This section determines the biaxial strain in the (001) plane at which the in-plane stress of BaSi2 (P4_332) equals 1.304 GPa to within 0.100 GPa, using PBEsol calculations in Quantum ESPRESSO. Within the present scheme, calculations are possible exclusively at -1.5, -0.75, +0.75 and +1.5 %.

At -0.75 %, the first calculation yields -0.694 GPa.

The current value is too low. It is known that more stretching needs more tensile stress. The search therefore moves to +0.75 %, which yields 0.681 GPa.

A linear estimate from the last two runs gives about +1.43 %. Since +1.5 % is the nearest available setting, it is used next, yielding 1.348 GPa.

With this result inside the tolerance, the search ends.